We look for a crystal with a shear modulus of 56.99 GPa, within 3.00 GPa, among 9 crystals that contain antimony, calculating one candidate after another with MACE-MPA-0 in MACE 0.3.16.

Here are the candidates alongside their mean nearest-neighbour distance, as found in earlier calculations.

| candidate | mean nearest-neighbour distance (Å) |
|---|---|
| Ga4SbAs3 (P-43m) | 2.52 |
| Al2Ni6BiSb (Pmm2) | 2.42 |
| InSb (zinc blende) | 2.86 |
| Li2BiSbO6 (P4/m) | 2.09 |
| Mn2PtRuSb2 (Pmn2_1) | 2.67 |
| In2SbP (R3m) | 2.65 |
| B6Sb (R-3m) | 1.84 |
| AlSbO3 (cubic perovskite) | 2.05 |
| Al6SbAs3P2 (Cm) | 2.43 |

Earlier results for crystals that contain antimony show that those with a larger mean nearest-neighbour distance mostly have a lower shear modulus, which helps to guide the choice.

The first candidate is Ga4SbAs3, with a shear modulus of 27.67 GPa. Since the value is below the target, a crystal with a smaller mean nearest-neighbour distance comes next. Li2BiSbO6, whose mean nearest-neighbour distance is 2.09 Å, yields 57.86 GPa. With that result, the search has found its crystal, after two runs.